The goal is a density of 6.4 g/cm³, within 0.4 g/cm³, found among 17 crystals that contain iron. The density of each candidate is calculated in turn with PBE in VASP. Already known for all candidates is the mean atomic mass, listed below.

```
candidate    structure  mean atomic mass (u)
Fe2NiCuPt4        Pmma                126.78
Fe2Co2NiPd3       P2/m                 75.94
FeNi              R-3m                 57.27
V6FeAu            Pm-3                 69.81
LiFeP           P4/nmm                 31.25
FeCo2S4           C2/m                 43.14
MnFeNi9Pt         P4mm                 69.51
FeP               Pnma                 43.41
HfFeCo3Ni3        P4mm                 73.40
KFe2Se3           Cmcm                 64.62
FeSn2           I4/mcm                 97.75
Cr3Fe3Bi2        P-6m2                 92.69
Fe3Se2S          P-6m2                 59.59
FeCo              C2/m                 57.39
FeCoPd2             Cm                 81.90
FeMo         CsCl type                 75.90
Fe2NiCuPt4      P4/mmm                126.78
```

Among crystals that contain iron, a higher mean atomic mass has mostly gone with a higher density in earlier results. That guides the choice here.

Candidate one is LiFeP, which gives 3.9 g/cm³.

Since the result is too low, we turn to FeNi, which has a higher mean atomic mass (57.27 u). It gives 8.4 g/cm³.

The linear estimate is a mean atomic mass of about 45.71 u. FeP, whose mean atomic mass is 43.41 u, comes nearest and gives 6.4 g/cm³.

That fits the target of 6.4 g/cm³. The crystal is found after three runs.